## Search for a target elastic constant C44 among crystals that contain oxygen

Using rigid-ion Morse in LAMMPS 22 Jul 2025, the elastic constant C44 is calculated for candidates from a set of 17 crystals that contain oxygen, one after another, until one reaches 153 GPa within 4 GPa.

Earlier calculations give the volume per atom of each candidate, as listed in the following table.

```
candidate           volume per atom (Å³)
MnZn5O6 (P3m1)                     11.97
Mg4TiSnO8 (F-43m)                  11.23
CaTiAl2O6 (P4/mmm)                  9.99
CaZnFe4O8 (R3m)                    10.90
CaZnSn2O6 (R3)                     12.27
NiO (R-3m)                          9.19
TiO2 (I4_1/amd)                    11.41
Ba2ZrO4 (I4/mmm)                   17.04
MgO (rock salt)                     9.53
GeSn3O8 (R-3)                      10.53
Mg4SiGeO8 (F-43m)                  10.04
SiGeO4 (P-42_1m)                    8.88
Ba2SrZr3O9 (P-3m1)                 14.64
Ba3Zr2O7 (I4/mmm)                  16.11
BaSnO3 (R-3)                       16.20
Mg3ZnGe2O8 (P-3m1)                 11.30
MgZn4O5 (I-4m2)                    11.75
```

In earlier results for crystals that contain oxygen, those with a larger volume per atom mostly had a lower elastic constant C44. The search relies on this trend when choosing candidates.

The first calculation is made for CaTiAl2O6 and yields 55 GPa.

Because the last result is too low, the search moves to a crystal with a smaller volume per atom, namely NiO (9.19 Å³). The result is 115 GPa.

The value falls short of the target. The next choice is SiGeO4, which has a smaller volume per atom of 8.88 Å³, and the calculation gives 151 GPa.

That result is within the tolerance, so this is the crystal that was sought.